# A set density sought among crystals of space group P6/mmm

Of 9 crystals of space group P6/mmm, one was sought with a density of 5.319 g/cm³, within 0.200 g/cm³. The density was calculated candidate by candidate, using PBE in VASP.

Before the runs, the mean atomic mass of all candidates was available, as follows.

| candidate | mean atomic mass (u) |
|---|---|
| AuSbAs4 | 103 |
| Hf4H3 | 102 |
| Ca3TiN | 36 |
| Ca2SeI2 | 83 |
| Lu3Pb3As2 | 162 |
| HfTeO4 | 62 |
| Sr2Re | 120 |
| NbAl4Ga2 | 49 |
| RuBr4 | 84 |

For crystals of space group P6/mmm, earlier results showed mean atomic mass and density rising together: where the mean atomic mass was higher, the density was mostly higher as well. The candidates were chosen accordingly.

First candidate: Ca3TiN. Its density came out as 1.841 g/cm³.

Too low, so a crystal with a higher mean atomic mass was taken next: Hf4H3 (mean atomic mass 102 u). It gave 8.664 g/cm³.

A linear estimate gave a mean atomic mass of about 70 u for the target. Among the remaining crystals, HfTeO4 (62 u) came nearest. It gave 6.152 g/cm³.

Fitting a straight line to the last two results pointed to a mean atomic mass of about 49 u. Next was NbAl4Ga2, with 49 u, the nearest available. Result: 4.174 g/cm³.

Stopped the search after four runs. The results and the search rule placed the mean atomic mass of the wanted crystal between 49 u and 62 u. No remaining candidate had a mean atomic mass in that range. The closest was HfTeO4, with 6.152 g/cm³.